In this example we wanted to know at which biaxial strain in the (100) plane the effective hole mass of InAuS3 (C2/c) reached 1.4 mₑ, within 0.1 mₑ. We answered this with PBEsol calculations in CP2K 2026.2. We did not relax the structures in this step. They had already been relaxed with PBE. We could only run calculations at -1.2, 0, +1.2 and +2.4 %, so we limited the search to these settings.

The first run, at 0 %, gave 1.9 mₑ. We were above the target and did not yet know the direction, so we tested +2.4 %. The result was 1.4 mₑ. This was close enough. The setting +2.4 % gave 1.4 mₑ, and the search was finished after two runs.